**Crystals that contain yttrium: selection by minimum direct gap**

The search covers 11 crystals that contain yttrium, with the goal of a minimum direct gap of 1.96 eV to within 0.10 eV. Candidates are calculated one by one with r2SCAN as implemented in the unnamed code.

The table below lists the mean nearest-neighbour distance of each candidate, taken from earlier calculations.

| candidate | structure | mean nearest-neighbour distance (Å) |
|---|---|---|
| YGa2N3 | P3m1 | 1.992 |
| Y2ScAlN4 | R-3m | 2.270 |
| YAlN2 | C2/m | 2.029 |
| YAl2N3 | P2_1/m | 2.020 |
| YNbO4 | C2/c | 1.952 |
| Y3AlN4 | Pm | 2.087 |
| Y2S3 | P-3m1 | 2.725 |
| Y4S3O3 | P2/m | 2.411 |
| YCuO2 | R-3m | 1.927 |
| YGaIn2N4 | Cm | 2.067 |
| YInSiGeO7 | P1 | 1.768 |

Earlier results for crystals that contain yttrium show that those with a larger mean nearest-neighbour distance mostly have a smaller minimum direct gap. This guides the choice of candidates.

The calculation for YAlN2, the first candidate, gives 1.00 eV. Since the result is below the target, a crystal with a smaller mean nearest-neighbour distance is chosen next. This is YInSiGeO7, whose mean nearest-neighbour distance is 1.768 Å, and its result is 4.01 eV. A straight line fitted to the previous two results reaches the target at a mean nearest-neighbour distance of about 1.946 Å. Of those not yet calculated, YNbO4 (1.952 Å) comes nearest and yields 4.31 eV. The calculation for YNbO4 does not follow the expected trend and takes the result further from the target. This indicates that more than the mean nearest-neighbour distance is involved, and the search carries on. Since the result is above the target, a crystal with a larger mean nearest-neighbour distance is chosen next. This is YAl2N3, whose mean nearest-neighbour distance is 2.020 Å, and its result is 1.98 eV. This crystal meets the target of 1.96 eV within the tolerance, and the search ends after four runs.